## Searching crystals of three elements for a chosen effective electron mass

Which of 10 crystals of three elements has an effective electron mass of 0.65 mₑ, within 0.02 mₑ? We calculate the effective electron mass for one candidate at a time with HSE06 in VASP 6.6.1. r2SCAN+rVV10 was used for the relaxation that preceded these calculations. From earlier calculations, the candidates have these band gaps:

| candidate | structure | band gap (eV) |
|---|---|---|
| Ge4TeSe3 | P2_1/m | 1.1 |
| SnPb5O8 | P-1 | 3.5 |
| SrPb3O4 | I4mm | 2.7 |
| Sr3PbO4 | I4mm | 3.1 |
| B4PN3 | Imm2 | 2.3 |
| B4P3N | Imm2 | 0.9 |
| GaB2N3 | Amm2 | 4.5 |
| SnPb3O6 | R3 | 2.8 |
| Ga2BN3 | Amm2 | 3.7 |
| Ge3SnO6 | R3 | 3.9 |

Earlier results for crystals of three elements link the two properties: a larger band gap usually means a larger effective electron mass. We use this to choose.

The first calculation, for SnPb5O8, gives an effective electron mass of 0.81 mₑ.

That is too high. So we take a crystal with a smaller band gap: SrPb3O4, at 2.7 eV. It gives 0.41 mₑ.

With a straight line through the last two results, we expect the target near a band gap of 3.2 eV. We take Sr3PbO4 (3.1 eV) and get 0.65 mₑ.

This crystal fits. No further candidate is needed.